In this exercise we search among 12 crystals that contain zinc for one whose minimum direct gap is 2.0 eV within 0.1 eV. Each candidate is calculated in turn with PBEsol+U in VASP 6.6.1. We start from structures that had already been relaxed with r2SCAN.

For each candidate we already know the mean atomic mass, as shown in the following table.

```
candidate    structure  mean atomic mass (u)
Zn4TeSe2S           Cm                  72.4
ZnCdTe2         Pmn2_1                 108.2
ZnGeO3             R3c                  37.2
ZnSnO2              Pm                  54.0
Zn2CdSe2S         P3m1                  72.2
Zn2Cd4Se3S3       P3m1                  76.1
ZnS                R3m                  48.7
ZnGa2O4         spinel                  38.4
SrZn2O3           Immm                  44.4
ZnCdHgTe3         Imm2                 126.9
Zn5CdS6           P3m1                  52.6
ZnAl2O4         spinel                  26.2
```

Earlier results for crystals that contain zinc show that mean atomic mass and minimum direct gap mostly move in opposite directions, so that a higher mean atomic mass tends to go with a smaller value of minimum direct gap. We use this to guide the choice among the candidates.

We start with Zn2CdSe2S, for which the calculation gives 1.2 eV. This is too low, so we turn to a crystal with a lower mean atomic mass: Zn5CdS6, whose mean atomic mass is 52.6 u. It gives 1.6 eV. From a linear estimate through the last two results, the target should lie at a mean atomic mass near 33.0 u. Of the candidates still open, ZnGeO3 at 37.2 u is nearest. It gives 2.1 eV. We have therefore found the crystal we were looking for, after three runs in total.